The share of N replaced by C at which ZrN (NiAs type) reaches a given volume per atom

Let us ask at what share of N replaced by C the volume per atom of ZrN (NiAs type) equals 12.52 Å³, allowing a tolerance of 0.04 Å³. The answer comes from calculations with MACE-MPA-0, made in MACE. We are restricted to the settings 0, 33.3, 66.7, 83.3 and 100 %, since these are the only ones for which calculations can be run.

A first calculation at 0 % yields 12.28 Å³. Because the opening run used a setting at the end of the range and fell short, every remaining candidate lies on a single side of it. We take 66.7 % next and obtain 12.73 Å³. The last two runs, joined by a straight line, point to roughly 36 %. At 33.3 %, the nearest available setting, the result is 12.50 Å³. With this result inside the tolerance, the search is complete. It took three runs.

Taken together, the runs just described form the sequence shown in the table below.

```
share replaced (%)  volume per atom (Å³)
0                                  12.28
66.7                               12.73
33.3                               12.50
```